This search goes through 10 crystals of space group R3m that contain platinum looking for an elastic constant C13 of 99.06 GPa (tolerance 2.00 GPa). Each candidate is calculated on its own, using SevenNet-l3i5 in SevenNet. The table below gives the formation energy of each candidate, taken from earlier calculations.

\begin{tabular}{lr}
\hline
candidate & formation energy (eV/atom) \\
\hline
Cu2AgPt & 0.0061 \\
Co2NiPtSi8 & -0.4634 \\
Cu2PtRh & -0.0166 \\
CoNiPt2Si8 & -0.4478 \\
Cu2PtIr & 0.0225 \\
NiPtRu2Si8 & -0.4189 \\
AlNiPtIr & -0.3119 \\
Al2Cu2Pt & -0.3202 \\
CoCu2Pt & 0.0332 \\
Co2Ni2Pt & 0.0398 \\
\hline
\end{tabular}

Earlier work on crystals of space group R3m that contain platinum suggests a rule of thumb: where the formation energy is higher, the elastic constant C13 is mostly lower. We follow it here.

Run 1 is Cu2PtIr, and the elastic constant C13 comes out as 127.57 GPa. Too high, so we chose Co2Ni2Pt, with a higher formation energy of 0.0398 eV/atom. It gives 76.43 GPa. Below target. Next is CoCu2Pt, with a lower formation energy (0.0332 eV/atom). Result: 98.16 GPa. This one fits 99.06 GPa within the tolerance, so the search ends here after three runs.